### WMoSi4 (Cmme): the biaxial strain in the (010) plane required for a given strain normal to the plane

The biaxial strain in the (010) plane at which the strain normal to the plane of WMoSi4 (Cmme) reaches 0.3 %, within 0.1 %, was determined by calculations with PBEsol in VASP. The settings at which runs are possible are limited to -2, -1, +1 and +2 %.

At +1 %, the first run gave -0.4 %. It is known that a crystal that is stretched in a plane usually gets thinner across it. With the current value too low, the search was therefore moved to -2 %, where 0.8 % was found. A linear estimate from the last two runs puts the target at about -0.8 %, so the nearest setting available, -1 %, was used next. It gave 0.4 %. The tolerance is met by this value, so the search was concluded.

Below, each of the runs is listed in the order in which it was done.

```
strain (%),normal strain (%)
1,-0.4
-2,0.8
-1,0.4
```